Runs with PET-OMAD-S in UPET are used to find the thickness of a film with (100) faces at which Ti2SeS (Imm2) reaches a mean nearest-neighbour distance of 2.435 Å. A deviation of up to 0.001 Å is accepted. Calculations are available only at 5, 6.7, 8.4 and 10 Å.

A first calculation at 10 Å yields 2.455 Å. The first run used an extreme setting. Its value was too high. Only settings on one side remain. The next run uses 6.7 Å. It gives 2.439 Å. The value moved toward the target but did not reach it. A run further on, at 5 Å, gives 2.435 Å. The result at 5 Å, 2.435 Å, meets the target. No further run is needed.